Which of 9 crystals that contain aluminium has a band gap of 0.8 eV within 0.1 eV? To answer this, candidates were calculated one after another using r2SCAN+D3(BJ) as implemented in GPAW 26.7.0. Prior to these calculations, the geometries were optimised with r2SCAN. The candidates and their known mean atomic mass are as follows.

```
candidate            mean atomic mass (u)
Al2InBi2As (Cm)                     110.3
AlGaAg2S4 (I-4)                      55.1
Al3GaSb4 (Amm2)                      79.7
SrAl2Bi2 (P6_3/mmc)                 111.9
Sr2AlBiO6 (Fm-3m)                    50.7
AlAuSe2 (R3m)                        95.5
Al2PN (Pmc2_1)                       24.7
AlIn4As3P2 (Cm)                      77.3
AlGa2P3 (P3m1)                       43.2
```

Among crystals that contain aluminium, a higher mean atomic mass has in earlier results mostly gone with a smaller band gap. The selection of candidates was guided accordingly.

The first candidate is Al2InBi2As, for which the band gap comes out at 0.0 eV.

The value lies below the target. The next candidate, AlIn4As3P2, has a lower mean atomic mass of 77.3 u and yields 0.8 eV.

The search thus ends with this crystal, whose value agrees with the target of 0.8 eV within the tolerance.